Picking one of the crystals that contain iodine by its band gap

The task: among 12 crystals that contain iodine, find one whose band gap is 2.127 eV, within 0.100 eV. We run PBE in GPAW 26.7.0 for one crystal at a time. Earlier calculations give the mean nearest-neighbour distance of each candidate. Here they are.

| candidate | mean nearest-neighbour distance (Å) |
|---|---|
| TlPbI3 (cubic perovskite) | 3.4327 |
| GaInBiI (P6_3mc) | 2.8774 |
| MnNiPI (P3m1) | 2.4737 |
| Cs3ScI6 (Fm-3m) | 3.3157 |
| LiAg3I4 (C2/m) | 3.0558 |
| Ag2IF (R-3m) | 2.7290 |
| Na2CuSbI6 (P4/m) | 3.0261 |
| K2ReI4Cl2 (I4/mmm) | 2.8675 |
| CsPbI3 (Pnma) | 3.3655 |
| K2Au2I3Cl3 (Fmm2) | 2.6737 |
| InTlGeI3Cl3 (R3m) | 2.6990 |
| NaBiI2F2 (P4mm) | 2.7176 |

Earlier results for crystals that contain iodine show that those with a larger mean nearest-neighbour distance mostly have a larger band gap. We use this to guide the choice.

Our first calculation is for K2ReI4Cl2. It gives 0.602 eV. Too low. The next candidate should have a larger mean nearest-neighbour distance. We choose CsPbI3, whose mean nearest-neighbour distance is 3.3655 Å, and get 2.504 eV. Using a straight line through the last two results, we aim for a mean nearest-neighbour distance near 3.2668 Å. The best match left is Cs3ScI6, at 3.3157 Å. It gives 2.466 eV. Too high. The next candidate should have a smaller mean nearest-neighbour distance. We choose LiAg3I4, whose mean nearest-neighbour distance is 3.0558 Å, and get 1.183 eV. So far the results point to a window. The wanted crystal should have its mean nearest-neighbour distance between 3.0558 Å and 3.3157 Å. That follows from the data and from the rule we searched by. But no untried candidate sits in that window, so the search closes empty. Closest so far: Cs3ScI6, with 2.466 eV.